An electron affinity of 1.939 eV, within 0.100 eV, is the target for a search among 11 films with (110) faces. The calculations use HSE06@PBE in GPAW 26.7.0, one candidate after another. Structural relaxation preceded these calculations and used PBEsol.

Earlier calculations give the band gap of each candidate:

| candidate | crystal structure | film | band gap (eV) |
|---|---|---|---|
| GeSnSeS(110) | Pmc2_1 | 14.6 Å | 1.300 |
| NaF(110) | rock salt | 6.6 Å | 6.933 |
| HfSiO4(110) | I4_1/amd | 7.0 Å | 6.082 |
| CdTe(110) | zinc blende | 9.2 Å | 2.170 |
| BaS(110) | – | 11 Å, Ba at the surface | 2.595 |
| SrSe(110) | rock salt | 15.4 Å | 2.753 |
| SrTe(110) | rock salt | 14.0 Å | 2.290 |
| Na2PS3(110) | C2/m | 16.7 Å | 3.939 |
| BeTe(110) | zinc blende | 17.8 Å | 2.233 |
| RbH(110) | rock salt | 4.2 Å | 3.197 |
| HfSnS4(110) | Imma | 10.3 Å | 1.983 |

For films with (110) faces, earlier results link a larger band gap to a smaller electron affinity in most cases. The choice of the next candidate follows this trend. For the first candidate, CdTe(110), the electron affinity comes out as 3.495 eV. Too high, so the search moves to a larger band gap. The choice is RbH(110), with 3.197 eV, which gives 0.793 eV. A straight line through the two latest results gives about 2.761 eV for the band gap. The nearest candidate left, SrSe(110) at 2.753 eV, gives 1.959 eV. This crystal meets the target of 1.939 eV within the tolerance and is the one that was looked for.